We want to find the biaxial strain in the (010) plane that brings the strain normal to the plane of Mg2Cd2SeS3 (Cmmm) to 1.533 %, with a tolerance of 0.100 %, using PBE calculations in VASP 6.6.1. Runs are available only at -2, -1, +1 and +2 %, and no intermediate settings may be used.

The first run, at +1 %, gives -0.713 %. At this stage the value is too low. It is known that a crystal that is stretched in a plane usually gets thinner across it, and so the setting -1 % should bring the value closer to the target. The run gives 0.752 %. From a linear estimate through the last two runs, the target should lie near -2.1 %. The closest setting on offer is -2 %, which gives 1.549 %. This falls within the tolerance, and with it the search ends after three runs in all.

To close the exercise, the table below summarizes each run in the sequence in which it was made.

```
strain (%)  normal strain (%)
1                      -0.713
-1                      0.752
-2                      1.549
```